Objective: find the biaxial strain in the (0001) plane at which the volume per atom of Ta2NbW2C5 (R-3m) reaches 11.00 Å³, within 0.03 Å³. Method: PET-MAD-S 1.6 calculations in UPET 0.3.1. The set of permitted settings is -3, -1.5, 0, +1.5 and +3 %. Runs outside this set are not possible.

A first calculation at -1.5 % returns 10.68 Å³. The current value is too low. Since stretching a crystal usually gives it more volume, the next run uses +1.5 %. It gives 11.00 Å³. This is within tolerance of the target, and the search ends.